## Adjusting the mean nearest-neighbour distance of Co2NiPt3 (C2/m) by biaxial strain in the (001) plane

The question addressed here is which biaxial strain in the (001) plane gives Co2NiPt3 (C2/m) a mean nearest-neighbour distance of 2.5766 Å, with a tolerance of 0.0020 Å. The answer is obtained from EAM calculations in LAMMPS. The set of admissible settings is restricted to -1.5, -1, -0.5 and 0 %.

An initial calculation at 0 % yields 2.6041 Å. The present value is too high. As stretching a crystal usually moves its atoms apart, the appropriate next setting is −0.5 %. The calculation at this setting gives 2.5907 Å. Fitting a straight line to the two most recent runs gives an estimate of about −1.03 %. The nearest setting that can be used is −1 %, where the result is 2.5774 Å. The deviation from 2.5766 Å is within the tolerance. The search is therefore complete after three runs.